The aim is to find which of 10 films with (010) faces has an ionisation energy of 4.821 eV, within 0.050 eV. The ionisation energy is calculated for one candidate at a time with PBE in VASP 6.6.1. The following values of the mean nearest-neighbour distance come from earlier calculations on the candidates.

<table>
<tr><th>candidate</th><th>crystal structure</th><th>film</th><th>mean nearest-neighbour distance (Å)</th></tr>
<tr><td>B2AsN(010)</td><td>Cm</td><td>5.6 Å</td><td>1.6059</td></tr>
<tr><td>AlBN2(010)</td><td>Cm</td><td>4.1 Å</td><td>1.5706</td></tr>
<tr><td>SiCO4(010)</td><td>–</td><td>8 Å, O at the surface</td><td>1.4126</td></tr>
<tr><td>GaAlSb2(010)</td><td>Cm</td><td>6.6 Å</td><td>2.6886</td></tr>
<tr><td>Sb2Te2S(010)</td><td>C2/m</td><td>4.1 Å</td><td>2.6098</td></tr>
<tr><td>Ga6As5P(010)</td><td>Cm</td><td>12.1 Å</td><td>2.4355</td></tr>
<tr><td>GaIn4Sb5(010)</td><td>Cm</td><td>4.6 Å</td><td>2.7630</td></tr>
<tr><td>HfTiS4(010)</td><td>Pc</td><td>11.9 Å</td><td>2.3980</td></tr>
<tr><td>Al2GaSb3(010)</td><td>Imm2</td><td>19.8 Å</td><td>2.6883</td></tr>
<tr><td>Al6SbAs4P(010)</td><td>Cm</td><td>6.1 Å</td><td>2.4530</td></tr>
</table>

The candidates are films with (010) faces. For such films with (010) faces, earlier results link a larger mean nearest-neighbour distance with a lower ionisation energy in most cases. The choice relies on this link.

HfTiS4(010) is calculated first and gives 5.903 eV.

The value exceeds the target, so the search moves to a larger mean nearest-neighbour distance. GaIn4Sb5(010), at 2.7630 Å, gives 4.810 eV.

The result matches the target of 4.821 eV within the tolerance, so this crystal is the one sought.